# Looking for the right maximum zone-centre phonon frequency without LO shift among crystals of space group P4mm that contain tungsten

Here we have 9 crystals of space group P4mm that contain tungsten, and we want the one whose maximum zone-centre phonon frequency without LO shift is 231 cm⁻¹, within 30 cm⁻¹. We'll compute maximum zone-centre phonon frequency without LO shift candidate by candidate with SevenNet-0 in SevenNet 0.13.0.

We already have the mean atomic mass for every candidate, listed below.

| candidate | mean atomic mass (u) |
|---|---|
| RuWMoO9 | 43.7 |
| NbWMoO9 | 43.1 |
| HfVW2N2 | 104.2 |
| TaCuW2 | 153.0 |
| TiTaCo9W | 78.6 |
| HfW2MoN2 | 111.7 |
| TiTaW2 | 149.1 |
| WMoO6 | 47.0 |
| TaW2Mo | 161.1 |

Earlier results for crystals of space group P4mm that contain tungsten show that those with a higher mean atomic mass mostly have a lower maximum zone-centre phonon frequency without LO shift. We can use that to guide the choice. We begin with NbWMoO9 and get a maximum zone-centre phonon frequency without LO shift of 888 cm⁻¹. Since the result is above the target, we pick TiTaW2 with its higher mean atomic mass of 149.1 u. That gives 217 cm⁻¹. That matches the target of 231 cm⁻¹ within the tolerance, so this crystal is the one we wanted.